## Which of the crystals of space group P4/mmm that contain copper reaches a wanted Young's modulus

I look among 12 crystals of space group P4/mmm that contain copper for one with a Young's modulus of 223.51 GPa within 5.00 GPa, calculating each candidate in turn with PET-OMat-S in UPET.

For each candidate, the mean nearest-neighbour distance is available from earlier calculations:

```
candidate  mean nearest-neighbour distance (Å)
Al6CuPt                                  2.744
CsCu4As3                                 2.585
SrCuO2                                   2.138
AlNiCu2                                  2.522
Co7Cu                                    2.480
Al2CuAg                                  2.758
CuIr                                     2.656
In4NiCu                                  2.710
InNiCu2                                  2.649
Zn2AlCu3                                 2.559
Ta2CuRu                                  2.707
Al4CuRu                                  2.523
```

In earlier results for crystals of space group P4/mmm that contain copper, the Young's modulus mostly falls as the mean nearest-neighbour distance rises, so a larger mean nearest-neighbour distance points to a lower Young's modulus. I picked candidates on that basis. The first candidate is Al4CuRu, with a Young's modulus of 130.72 GPa. The result is too low. I move to a smaller mean nearest-neighbour distance and try Co7Cu (2.480 Å), which gives 225.93 GPa. This crystal meets the target of 223.51 GPa, which ends the search.